At what share of Si replaced by Ge does Si (diamond) reach a volume per atom of 21.80 Å³, to within 0.20 Å³? To find out, we run AM05 calculations in VASP at several settings. The settings available for a run are 0, 12.5, 62.5, 87.5 and 100 %, and nothing in between.

Running at 0 % first, we obtain 20.08 Å³.
With the first run at the end of the range already too low, every remaining candidate lies on one side. The workflow picks 12.5 % and obtains 20.42 Å³.
A linear estimate from the last two runs suggests 63 %. The nearest setting on offer is 62.5 %, and it gives 21.91 Å³.
This meets the target within the tolerance. The search took three runs in total.

The table below lists every run described above, in the order they were carried out.

| share replaced (%) | volume per atom (Å³) |
|---|---|
| 0 | 20.08 |
| 12.5 | 20.42 |
| 62.5 | 21.91 |